Target: a change in volume per atom of -0.98 %, within 0.20 %. Candidates: 12 selenium-doped crystals. Method: r2SCAN in the unnamed code, one candidate per run. Values of distance to the site's neighbours for each candidate, from earlier calculations, are listed below.

| candidate | crystal structure | defect | mean distance to neighbours (Å) |
|---|---|---|---|
| Zr3O | P6_322 | Se-doped, cell of 24 atoms | 2.57 |
| WP2 | Cmc2_1 | Se-doped, cell of 36 atoms | 2.27 |
| LaBr3 | P6_3/m | Se-doped, cell of 24 atoms | 3.47 |
| Ga7InP8 | I-4m2 | Se-doped, cell of 32 atoms | 2.56 |
| AlGaInSb3 | Cm | Se-doped, cell of 36 atoms | 2.70 |
| Nb3Te | Pm-3n | Se-doped, cell of 32 atoms | 2.91 |
| SnS | Pnma | Se-doped, cell of 32 atoms | 2.75 |
| NbN | NiAs type | Se-doped, cell of 36 atoms | 2.41 |
| HfN | NiAs type | Se-doped, cell of 48 atoms | 2.49 |
| AlN | wurtzite | Se-doped, cell of 48 atoms | 2.32 |
| AlP | zinc blende | Se-doped, cell of 54 atoms | 2.55 |
| RuO2 | P4_2/mnm | Se-doped, cell of 24 atoms | 2.23 |

In earlier results for selenium-doped crystals, distance to the site's neighbours and change in volume per atom mostly change in opposite directions. Candidates are chosen accordingly.

The search starts with Se-doped WP2, which gives 0.70 %.

The result exceeds the target. The next candidate has a larger distance to the site's neighbours: Se-doped AlP (2.55 Å), which gives 0.67 %.

Above target. Next is Se-doped SnS, with a larger distance to the site's neighbours (2.75 Å). Result: 0.68 %.

Contrary to expectation, Se-doped SnS lies further from the target. Factors other than the distance to the site's neighbours evidently matter, and the search goes on. Since the value is above the target, Se-doped Nb3Te is chosen next for its larger distance to the site's neighbours of 2.91 Å. It yields -0.96 %.

This is the required crystal. The search is complete after four runs.